Searching crystals that contain zirconium for a target volume per atom

Target: a volume per atom of 14.6 Å³, within 0.5 Å³. Candidates: 13 crystals that contain zirconium. Method: revTPSS in VASP 6.6.1, one candidate per run. The candidates and their known mean atomic masses:

| candidate | mean atomic mass (u) |
|---|---|
| ZrRu2N3 (I4/mmm) | 56 |
| Zr3Ga (Cu3Au type) | 86 |
| ZrRuSi (P-62m) | 73 |
| ZrNb2N3 (I4/mmm) | 53 |
| Sr3Zr2HfO9 (P4/mmm) | 51 |
| ZrTiSi2Ge2 (F222) | 57 |
| ZrTe (WC type) | 109 |
| PbZrO3 (P4mm) | 69 |
| ZrN (rock salt) | 53 |
| Zr2SiGeO8 (Imm2) | 34 |
| ZrC (P6_3/mmc) | 52 |
| ZrHfO4 (Cmmm) | 56 |
| ZrTe (NiAs type) | 109 |

The choice draws on earlier results for crystals that contain zirconium: there, a higher mean atomic mass usually comes with a larger volume per atom. The first run, on ZrN, yields 12.0 Å³. The value falls short of the target, which points to a higher mean atomic mass. PbZrO3, with 69 u, gives 14.7 Å³. This crystal fits the target, and no further candidates are needed.